To identify the strain along [110] under uniaxial stress giving a uniaxial stress of −5.3 GPa (tolerance 1.0 GPa) for SiC (zinc blende), we performed PBEsol calculations in GPAW 26.7.0 at several settings. Runs are available at -2.4, -1.2, +1.2 and +2.4 % and at no other settings.

Starting at −2.4 %, we obtain −11.6 GPa. The value obtained so far is too low. Since more stretching needs more tensile stress, the next run was made at +1.2 %, which gives 5.3 GPa.

From the last two runs, a linear estimate puts the target at approximately −1.1 %. At −1.2 %, the closest available setting, the value is −5.6 GPa. With the target of −5.3 GPa now matched within the tolerance, the search ends after three runs.